## Screening crystals that contain antimony by elastic constant C12

Among 8 crystals that contain antimony, which one has an elastic constant C12 of 123.51 GPa, to within 0.40 GPa? Each candidate is calculated in turn with PBEsol+D3, using SIESTA. For each candidate the mean nearest-neighbour distance is known from earlier work, and the values are shown below.

```
candidate    structure  mean nearest-neighbour distance (Å)
Al3SbAsP          P3m1                                2.450
AlInSbP           P3m1                                2.491
InSb       zinc blende                                2.819
AlGa2Sb3          P3m1                                2.649
Al2SbAs           P3m1                                2.521
GaAlSb2           P3m1                                2.655
BiSbSe3            R3m                                2.873
CuSbN2           I-42d                                2.038
```

Among crystals that contain antimony, a larger mean nearest-neighbour distance has mostly gone with a lower elastic constant C12 in earlier results. This helps us decide which candidate to try.

The search begins with AlInSbP, for which the result is 43.69 GPa. The result is below the target, so we move to a crystal with a smaller mean nearest-neighbour distance. We choose CuSbN2 (2.038 Å), which gives 123.28 GPa. The target of 123.51 GPa is met within the tolerance, so this is the crystal we wanted.